The net spin moment per atom of crystals that contain gallium and the search for a prescribed value

The following question is considered: which of 11 crystals that contain gallium has a net spin moment per atom of 2.193 μB, within 0.060 μB? The net spin moment per atom is obtained with r2SCAN in VASP, one candidate after another. The structures used here had previously been relaxed with PBE.

The table below lists the density of states near the Fermi level of the candidates, as obtained in earlier calculations.

| candidate | structure | DOS within 0.2 eV of the Fermi level (states/eV per atom) |
|---|---|---|
| Ga2Fe3Ag3 | Pmmm | 0.7 |
| GaFe2Co | Heusler | 0.7 |
| Mn6GaPbC2 | P4/mmm | 0.6 |
| Mn6GaCdC2 | P4/mmm | 0.6 |
| Cr2GaCo | Heusler | 1.1 |
| TiGa3O6 | R3 | 0.4 |
| MnGaNiPt | F-43m | 0.6 |
| Mn6GaInC2 | P4/mmm | 0.5 |
| LaLuCrGa6 | F-43m | 0.4 |
| Mn3Ga | P6_3/mmc | 0.9 |
| GaNiPtRe | F-43m | 0.8 |

Earlier results for crystals that contain gallium show that those with a higher density of states near the Fermi level mostly have a larger net spin moment per atom. This is used to guide the choice of candidates.

As the first candidate, LaLuCrGa6 is taken. Its net spin moment per atom comes out as 0.259 μB.

The value is too low. The next candidate is therefore Mn3Ga, whose density of states near the Fermi level is higher, at 0.9 states/eV per atom, and for which 2.155 μB is obtained.

Since this value lies within the tolerance, the crystal is identified as the one that was sought, two runs having been made in all.